**Picking out a crystal of wanted density from crystals of space group R-3**

We search 12 crystals of space group R-3 for one with a density of 4.74 g/cm³, within 0.10 g/cm³, computing candidates one by one with PBE in the unnamed plane-wave code. For guidance, the known mean atomic mass of every candidate is listed here.

| candidate | mean atomic mass (u) |
|---|---|
| NaNbO3 | 33 |
| CdSnF6 | 43 |
| FeCuC2O6 | 24 |
| LiBiO3 | 53 |
| Ba2BiSbO6 | 70 |
| HfNiO3 | 57 |
| Sc4Ti3O12 | 27 |
| KSbO3 | 42 |
| Li2TaNbO6 | 38 |
| La4Ti3O12 | 47 |
| NaSbO3 | 39 |
| Ga3InO6 | 42 |

Earlier results for crystals of space group R-3 show that those with a higher mean atomic mass mostly have a higher density. This guides the choice of candidates.

For HfNiO3, the first candidate, the result is 8.22 g/cm³. With the result too high, we turn to Sc4Ti3O12, which has a lower mean atomic mass (27 u). Result: 4.13 g/cm³. A linear estimate based on the last two results gives a mean atomic mass of about 31 u. Of the remaining crystals, NaNbO3 is closest at 33 u, and its result is 4.10 g/cm³. The rule of thumb fails for NaNbO3, whose result moved away from the target. Mean atomic mass is not everything, so we keep going. With the result too low, we turn to NaSbO3, which has a higher mean atomic mass (39 u). Result: 4.69 g/cm³. With this result, the crystal that was looked for is found after four runs.